Among 16 point defects in crystals that contain sulfur, I searched for one whose change in volume per atom equals -0.55 % to within 0.09 %, using HSE06 calculations in the unnamed code, one candidate at a time. The table below gives the distance to the site's neighbours of every candidate, taken from earlier calculations.

| candidate | crystal structure | defect | mean distance to neighbours (Å) |
|---|---|---|---|
| Mg2AlAgS4 | I-42m | Ca-doped, cell of 64 atoms | 2.669 |
| ZnCu2GeS4 | Pmn2_1 | Si-doped, cell of 32 atoms | 2.147 |
| BaAu2SnS4 | C222_1 | V-doped, cell of 32 atoms | 2.239 |
| Cu3SbS4 | I-42m | Bi-doped, cell of 32 atoms | 2.511 |
| Cu2GeSe2S | Imm2 | Sb-doped, cell of 30 atoms | 2.641 |
| MgCd5S6 | P3m1 | As-doped, cell of 36 atoms | 2.603 |
| In2Ag2Se3S | C2 | Cd-doped, cell of 32 atoms | 2.616 |
| CdS | wurtzite | Ca-doped, cell of 36 atoms | 2.689 |
| Bi2S3O12 | C2/c | Sb-doped, cell of 34 atoms | 2.599 |
| In5AgSe4S4 | P-42m | Zr-doped, cell of 28 atoms | 2.493 |
| GeS2 | I-42d | Se-doped, cell of 48 atoms | 2.350 |
| BaTiS4 | C2/c | Zr-doped, cell of 48 atoms | 2.572 |
| SiS2 | I-42d | Ga-doped, cell of 24 atoms | 2.280 |
| SnS | Pnma | Rh-doped, cell of 32 atoms | 2.414 |
| Zn3Cd2Se4S | R3m | Mg-doped, cell of 40 atoms | 2.491 |
| In4CdP4S | R3m | Ge-doped, cell of 40 atoms | 2.442 |

To choose among the candidates, I relied on earlier results for point defects in crystals that contain sulfur: in these, the change in volume per atom is mostly larger where the distance to the site's neighbours is larger.

1. Starting with As-doped MgCd5S6, I obtain 0.67 %.
2. Because this is too high, I picked Ge-doped In4CdP4S next, with a smaller distance to the site's neighbours (2.442 Å). The calculation yields -0.47 %.

With this result, the crystal meets the target value -0.55 %, and no further candidates were needed.